I look among 14 crystals of space group P-4m2 for one with a volume per atom of 21.63 Å³ within 0.60 Å³, calculating each candidate in turn with r2SCAN in VASP.

The table gives the known mean atomic mass of each candidate.

```
candidate	mean atomic mass (u)
MgZnTe2	86.2
GaInAs2	83.6
MgHgSe2	95.7
Al2GaN3	27.6
CdP2C	46.6
Si3Sn	50.7
AlGaBi2	128.7
In4Bi3Sb	151.0
LiTlSe2	92.3
CdGeAs2	83.7
In4SbAs3	100.7
Ga3InP4	56.0
In2BiP	117.4
AlInAs2	72.9
```

My choice was guided by earlier results for crystals of space group P-4m2. In these, a higher mean atomic mass mostly comes with a larger volume per atom.

I start with MgHgSe2, whose volume per atom comes out at 27.85 Å³. Since the value is above the target, I choose AlInAs2, whose mean atomic mass is lower at 72.9 u. Its result is 25.47 Å³. From a straight line through the last two points, the target should lie at a mean atomic mass of about 36.1 u. Among the remaining crystals, Al2GaN3 at 27.6 u is closest. It gives 10.74 Å³. The last two results, joined by a straight line, suggest a mean atomic mass of about 61.1 u. I take Ga3InP4 (56.0 u) as the nearest candidate left and get 21.53 Å³. This is the crystal I was looking for.